At which thickness of a film with (110) faces does the density of states near the Fermi level of InRh (CsCl type) reach 0.408 states/eV per atom, within 0.009 states/eV per atom? I answer this question with calculations using WC in FLEUR. The crystal structures used here had previously been relaxed with PBEsol. Calculations are available only at the following settings: 6.8, 9, 11.3 and 13.5 Å.

The run at 13.5 Å, with which I began, gives 0.383 states/eV per atom.

I began at one end of the range of settings, and the result there was too low. All remaining candidates lie on the opposite side, so the second run uses 11.3 Å. It gives 0.406 states/eV per atom.

With this result inside the tolerance, no further runs are needed. The search took two runs.